Using LAMMPS with rigid-ion Morse, we determined which biaxial strain in the (100) plane brings the volume per atom of TiSi2GeO8 (Immm) to 9.005 Å³, allowing a deviation of 0.020 Å³. Runs are available at -2, -1, 0, +1 and +2 % and at no other settings.

Starting at 0 %, we obtain 9.117 Å³. The value obtained so far is too high. Since stretching a crystal usually gives it more volume, the next run was made at -2 %, which gives 8.897 Å³. The last two values, joined by a straight line, point to about -1.0 %. Since -1 % is the closest available setting, it was used next and gives 9.005 Å³. As this falls within the tolerance, the search stops, having taken three runs in total.